We sought the pressure at which the density of AlB3N4 (Pmm2) reaches 2.520 g/cm³, within 0.010 g/cm³, using PBE+D3(BJ) calculations in VASP 6.6.1. The calculations are limited to 0, 1.5, 3 and 4.5 GPa.

The initial run at 0 GPa resulted in 2.417 g/cm³.
So far the result is too low. It is known that pressure raises the density. The search therefore moves to 3 GPa. There the value is 2.592 g/cm³.
A straight line through the last two runs reaches the target at about 1.8 GPa. The nearest available setting is 1.5 GPa, which gave 2.516 g/cm³.
This lies within the tolerance of the target value. No further runs are needed.